Screening crystals of space group P3m1 for a target effective hole mass

Which of 11 crystals of space group P3m1 has an effective hole mass of 0.618 mₑ, to within 0.100 mₑ? To answer this, candidates are calculated one after another with PBEsol, using VASP 6.6.1.

The table below records the band gap of the candidates, taken from earlier calculations.

| candidate | band gap (eV) |
|---|---|
| La5AlO9 | 2.445 |
| Cu2BrCl | 0.504 |
| CaMgCdSb2 | 0.576 |
| HfSiSn2O8 | 2.846 |
| Mg7CdTe2S6 | 0.696 |
| LuZnAgP2 | 0.365 |
| MgHg2PbS4 | 0.450 |
| Al2BSbP2 | 0.659 |
| AlGaTlP3 | 0.508 |
| ZnSiN2 | 0.718 |
| GaAl3As4 | 1.049 |

Among crystals of space group P3m1, earlier results indicate that a larger band gap mostly goes with a larger effective hole mass. The selection of candidates is guided accordingly. The search started from CaMgCdSb2, for which the calculated effective hole mass is 0.167 mₑ. Since the value falls short of the target, the next candidate was chosen with a larger band gap. This is ZnSiN2, at 0.718 eV, and the result was 0.615 mₑ. As this agrees with the target of 0.618 mₑ, the crystal in question is the one sought, found after two runs.